For HgCdTe2 (P3m1), the question is which biaxial strain in the (0001) plane gives a volume per atom of 34.975 Å³, to within 0.030 Å³. It is answered with PET-MAD-S 1.6+D3(BJ) calculations in UPET. No settings other than 0, +0.5, +1 and +1.5 % are available for calculation.

The search starts at 0 %, which gives 34.740 Å³.
With the result too low and given that stretching a crystal usually gives it more volume, the search moves to +0.5 %: 34.959 Å³.
This is within the tolerance, so the search ends.